The target is an ionisation energy of 5.886 eV, within 0.100 eV. There are 13 films that contain tantalum to choose from. Candidates are calculated one by one, using r2SCAN in VASP 6.6.1. For each candidate, the mean nearest-neighbour distance has already been calculated. The values are collected below.

| candidate | crystal structure | film | mean nearest-neighbour distance (Å) |
|---|---|---|---|
| Mg2TaN3(010) | C2/m | 9.2 Å | 2.045 |
| TaNbP2(010) | Pc | 9.4 Å | 2.470 |
| TaTlS3(010) | Pnma | 6.9 Å | 2.411 |
| LiTaO2(11-20) | P6_3/mmc | 5.8 Å | 1.958 |
| Ta2ZnO6(001) | P4_2/mnm | 4.6 Å | 1.860 |
| TaInO4(001) | P2/c | 5.2 Å | 1.910 |
| TaNbAsP(010) | Imm2 | 3.4 Å | 2.442 |
| Sc2TaNbO8(001) | Immm | 3.4 Å | 2.011 |
| Ba2TaBiO6(010) | C2/m | 6.1 Å | 2.105 |
| TaAs(110) | I4_1md | 6.1 Å | 2.577 |
| NaTaN2(11-20) | R-3m | 7.8 Å | 2.117 |
| LaTi2TaO8(100) | I-4m2 | 10.6 Å | 1.870 |
| TaNO(001) | C2/m | 6.4 Å | 1.930 |

Earlier results for films that contain tantalum show a trend. Those with a larger mean nearest-neighbour distance mostly have a lower ionisation energy. This guides the choice. The search begins with LiTaO2(11-20). The ionisation energy is 3.027 eV. This lies below the target. A smaller mean nearest-neighbour distance should help. Ta2ZnO6(001) is taken next, with a mean nearest-neighbour distance of 1.860 Å. The result is 8.187 eV. A linear estimate points to a mean nearest-neighbour distance of roughly 1.904 Å. Of the remaining crystals, TaInO4(001) is closest, with 1.910 Å. The calculation gives 7.177 eV. This lies above the target. A larger mean nearest-neighbour distance should help. TaNO(001) is taken next, with a mean nearest-neighbour distance of 1.930 Å. The result is 6.248 eV. Consider where the search now stands. Judging by the results and the search rule, the wanted mean nearest-neighbour distance lies between 1.930 Å and 1.958 Å. Every candidate still untried falls outside this interval. The best result so far is that of TaNO(001). It reached 6.248 eV. The search therefore closes without a match.